The question here is at which biaxial strain in the (0001) plane the density of Ni2AsP (P-6m2) reaches 7.19 g/cm³, to within 0.02 g/cm³. We answer it with LDA calculations in CP2K 2026.2. We can run calculations at 0, +1, +2 and +3 % and at no other settings.

The search begins with a run at 0 %, giving 7.32 g/cm³.
The current value is too high. It is known that stretching a crystal usually lowers its density, so +2 % is the sensible next step. The run at +2 % gives 7.16 g/cm³.
Since the results at 0 % and +2 % bracket the target, we try +1 %, which lies between them, and get 7.24 g/cm³.
No setting meets the tolerance. The target of 7.19 g/cm³ lies between the results for +1 % and +2 %, which are neighbours among the available settings, but neither is close enough. The nearer of the two is +2 %, at 7.16 g/cm³. A straight line between the two results reaches the target at about +1.6 %.